The band gap of Na2S3 (Cmc2_1) as a function of share of S replaced by Se

Calculations with PBEsol, performed in GPAW 26.7.0, are used to determine the share of S replaced by Se at which the band gap of Na2S3 (Cmc2_1) equals 1.09 eV to within 0.03 eV. Within this study, a crystal can be evaluated at 0, 16.7, 66.7, 83.3 and 100 % only.

The first run, at 16.7 %, gives 0.96 eV. The result lies below the target. To establish which way to proceed, the calculation is repeated at 83.3 %, with the result 0.55 eV.

Since the last change led away from the target, 0 %, on the other side, is tried next and gives 1.10 eV. This is within the tolerance around the target, and no further runs are needed. The search required three runs in total. Interpolated between the runs, the setting that gives exactly 1.09 eV lies near 1.2 %.